### Identifying a crystal with a given maximum zone-centre phonon frequency without LO shift among crystals that contain iodine

The task is to find, among 14 crystals that contain iodine, a crystal whose maximum zone-centre phonon frequency without LO shift is 129 cm⁻¹, within 10 cm⁻¹. Each candidate is calculated in turn with PBEsol as implemented in CP2K. The table below lists the volume per atom of the candidates, as obtained in earlier calculations.

| candidate | structure | volume per atom (Å³) |
|---|---|---|
| TlAgI2 | I4/mcm | 32.5 |
| Pb2SbI | P3m1 | 41.4 |
| Hg2As3I | C2/c | 27.0 |
| Cu2IBr | R3m | 24.3 |
| Cs2PdI6 | I4/mmm | 39.7 |
| Ag3IBr2 | P-6m2 | 25.1 |
| RbK2BiI6 | Fm-3m | 53.5 |
| Sr2I2O | Cmmm | 30.4 |
| CuI | zinc blende | 26.7 |
| RbAgI2 | P-3m1 | 36.5 |
| CsKIBr | P4mm | 47.5 |
| Cs2SnPbI6 | P4/mmm | 49.6 |
| Ca2I2O | Cmmm | 27.2 |
| CsLiI2 | P-3m1 | 39.2 |

In crystals that contain iodine, as earlier results show, those with a larger volume per atom mostly have a lower maximum zone-centre phonon frequency without LO shift. The search is directed accordingly.

The search begins with Cu2IBr. Its maximum zone-centre phonon frequency without LO shift is 177 cm⁻¹. This is too high, so a crystal with a larger volume per atom comes next: Sr2I2O, whose volume per atom is 30.4 Å³. It gives 360 cm⁻¹. Against the expected trend, Sr2I2O moves the result away from the target, which shows that the volume per atom is not all that counts. We continue the search. With the result above the target, we continue with RbK2BiI6, whose volume per atom is larger at 53.5 Å³. It gives 128 cm⁻¹. No further crystals need to be examined, since this one meets the target within the tolerance.